The search covers 10 films that contain antimony, and ends when a candidate with an ionisation energy of 3.69 eV, within 0.06 eV, is found. Each r2SCAN calculation is done in VASP 6.6.1.

Previously calculated values of the mean nearest-neighbour distance are as follows for each candidate.

| candidate | crystal structure | film | mean nearest-neighbour distance (Å) |
|---|---|---|---|
| AlGa4Sb5(100) | Imm2 | 8.7 Å | 2.6461 |
| Ga2InSb3(100) | I-4m2 | 8.9 Å | 2.6849 |
| Al4InSb4P(100) | I-4 | 14.4 Å | 2.5746 |
| Ga2SbP(11-20) | P3m1 | 6.1 Å | 2.4097 |
| In3SbAsP(010) | Cm | 6.6 Å | 2.6118 |
| In2SbP(11-20) | P3m1 | 4.4 Å | 2.5667 |
| NaZnSb(100) | P4/nmm | 8.8 Å | 2.8200 |
| Al2Ga3Sb5(100) | Imm2 | 8.7 Å | 2.6483 |
| CaZrNi2Sb2(11-20) | R3m | 8.7 Å | 2.5583 |
| SrCuSb(11-20) | P6_3/mmc | 8.9 Å | 2.7471 |

In earlier results for films that contain antimony, those with a larger mean nearest-neighbour distance have mostly had a lower ionisation energy. This trend, which holds for films that contain antimony, is used to guide the choice.

1. The first candidate is CaZrNi2Sb2(11-20), with an ionisation energy of 3.79 eV.
2. The result exceeds the target, so a crystal with a larger mean nearest-neighbour distance is needed. Al4InSb4P(100), with 2.5746 Å, gives 5.13 eV.
3. Contrary to the rule of thumb, Al4InSb4P(100) takes the value further from the target. Evidently the mean nearest-neighbour distance is not the only factor. As the result is too high, the search moves to a larger mean nearest-neighbour distance, choosing NaZnSb(100) (2.8200 Å). This gives 3.55 eV.
4. This is too low, so a crystal with a smaller mean nearest-neighbour distance is tried next: SrCuSb(11-20), whose mean nearest-neighbour distance is 2.7471 Å. It gives 3.71 eV.

This is the crystal that matches 3.69 eV, so the search finishes here.